You want to know which of 15 crystals that contain gallium comes to a formation energy of -1.16 eV/atom, give or take 0.07 eV/atom. I work through them one at a time with SCAN in VASP. Here is the volume per atom for each candidate, as known from earlier calculations.

```
candidate    structure  volume per atom (Å³)
SrGa2Ag3        P6/mmm                 20.46
ScAlGaN3          I4mm                  9.79
GaAlAs2           P3m1                 22.78
AlGa2In3Sb6       P31m                 31.80
Ga3SbAs2          P3m1                 24.70
Zr2GaSb3         P-4m2                 22.21
Y2Sc5GaN8         C222                 12.07
AlGaInSb3         P3m1                 30.88
GaBN2              R3m                  8.60
GaInP2            P3m1                 22.82
ScGaN2            P3m1                 12.90
GaPb         CsCl type                 24.99
SrGa2Au3        P6/mmm                 19.99
AlGaO3             R3m                  9.47
GaAlP2             R3m                 20.30
```

Earlier results for crystals that contain gallium show that those with a larger volume per atom mostly have a higher formation energy, and I use that to guide the choice.

The first candidate is Zr2GaSb3, with a formation energy of -0.66 eV/atom. That is too high, so I take a crystal with a smaller volume per atom next: SrGa2Au3, whose volume per atom is 19.99 Å³. It gives -0.59 eV/atom. With SrGa2Au3, the result gets worse instead of better, so the volume per atom does not settle everything. Since the result lies above the target, I pick ScGaN2, whose volume per atom is smaller at 12.90 Å³. It gives -1.21 eV/atom. That is within the tolerance, so this is the crystal the search was for.